Searching crystals of three elements for a target maximum zone-centre phonon frequency without LO shift

The question is which of 10 crystals of three elements reaches a maximum zone-centre phonon frequency without LO shift of 593.43 cm⁻¹, with a tolerance of 20.00 cm⁻¹. r2SCAN calculations in the unnamed plane-wave code test one candidate at a time. Each candidate's mean nearest-neighbour distance is known from earlier calculations and appears in the following table.

```json
[
  {"candidate": "Zn2CdSe3", "structure": "Imm2", "mean nearest-neighbour distance (Å)": 2.4835},
  {"candidate": "Ti3NbN4", "structure": "P4/mmm", "mean nearest-neighbour distance (Å)": 2.1083},
  {"candidate": "NaGaS2", "structure": "I-42d", "mean nearest-neighbour distance (Å)": 2.4037},
  {"candidate": "ScInO3", "structure": "R-3c", "mean nearest-neighbour distance (Å)": 2.0521},
  {"candidate": "TiAl2Cu", "structure": "P3m1", "mean nearest-neighbour distance (Å)": 2.6684},
  {"candidate": "ZrHf3O8", "structure": "I-42m", "mean nearest-neighbour distance (Å)": 2.0600},
  {"candidate": "YAlO3", "structure": "cubic perovskite", "mean nearest-neighbour distance (Å)": 1.9932},
  {"candidate": "Cu3Ag3Sn2", "structure": "P-6m2", "mean nearest-neighbour distance (Å)": 2.7902},
  {"candidate": "TiRuO4", "structure": "P-42_1m", "mean nearest-neighbour distance (Å)": 1.9281},
  {"candidate": "InAuSb2", "structure": "P-4m2", "mean nearest-neighbour distance (Å)": 2.7126}
]
```

The choice rests on earlier results for crystals of three elements, in which a larger mean nearest-neighbour distance mostly comes with a lower maximum zone-centre phonon frequency without LO shift.

First up is YAlO3, with a result of 790.49 cm⁻¹.

Since the value is too high, Ti3NbN4 follows, with its larger mean nearest-neighbour distance of 2.1083 Å. The result is 592.54 cm⁻¹.

This crystal meets the target within the tolerance, which ends the search.